This memo sets out a search among 9 crystals that contain indium for a mean nearest-neighbour distance of 2.1672 Å within 0.0200 Å, calculating one candidate at a time with PBE in ABINIT 10.8.3.

The candidates and their known mean atomic masses are listed below.

| candidate | structure | mean atomic mass (u) |
|---|---|---|
| Cs2RbInF6 | Fm-3m | 58 |
| AlGa3In2As3P3 | P1 | 65 |
| NaInSi2O6 | C2/c | 29 |
| ScInCdSe4 | P222 | 84 |
| ScInN2 | P4/mmm | 47 |
| In2O3 | Ia-3 | 56 |
| InBAsP | R3m | 58 |
| GaInN2 | P3m1 | 53 |
| Ga3InO6 | Cm | 42 |

In crystals that contain indium, earlier calculations show the mean nearest-neighbour distance tending to be larger when the mean atomic mass is higher. Candidates are chosen with this in mind.

Starting with NaInSi2O6, the mean nearest-neighbour distance comes out at 1.7537 Å. Next comes GaInN2, chosen for its higher mean atomic mass of 53 u because the last result was too low, and it yields 2.0179 Å. The last two results, joined by a straight line, point to a mean atomic mass of about 67 u. AlGa3In2As3P3, with 65 u, is the closest remaining candidate and gives 2.4501 Å. Being too high, this points towards a lower mean atomic mass. The candidate In2O3, with a mean atomic mass of 56 u, gives 2.1694 Å. The result lies within tolerance of the target of 2.1672 Å, so the search closes with this crystal.